### A search among films with (001) faces that contain nitrogen for a given electron affinity

The search covers 9 films with (001) faces that contain nitrogen, with an electron affinity of 3.56 eV, within 0.10 eV, as the aim. One candidate at a time is calculated with PBE in the unnamed code.

The following table gives, for each candidate, the mean nearest-neighbour distance obtained in earlier calculations.

| candidate | crystal structure | film | mean nearest-neighbour distance (Å) |
|---|---|---|---|
| Sc3In2N5(001) | – | 11 Å, In at the surface | 2.248 |
| ScAlN2(001) | – | 9 Å, Al at the surface | 2.067 |
| SiGeN2O(001) | P2_1 | 9.7 Å | 1.709 |
| Sc3Al2N5(001) | – | 11 Å, Al at the surface | 2.108 |
| YSc2N3(001) | Cmcm | 11.7 Å | 2.221 |
| ScInN2(001) | – | 9 Å, In at the surface | 2.247 |
| YScN2(001) | – | 9 Å, Y at the surface | 2.251 |
| Y2Sc3N5(001) | – | 11 Å, Y at the surface | 2.252 |
| ScN(001) | – | 11 Å, Sc at the surface | 2.204 |

In films with (001) faces that contain nitrogen, as earlier results show, the electron affinity mostly falls as the mean nearest-neighbour distance rises, being smaller where the mean nearest-neighbour distance is larger, and the choice follows this.

First, ScAlN2(001) is calculated, giving 4.82 eV.

Since the result is too high, Y2Sc3N5(001) is taken next, with its larger mean nearest-neighbour distance of 2.252 Å. It gives 2.22 eV.

Drawn through the last two results, a straight line meets the target at a mean nearest-neighbour distance of about 2.157 Å. Nearest among those left is ScN(001), at 2.204 Å. It yields 3.51 eV.

This is the crystal in question, and no further candidates need be examined.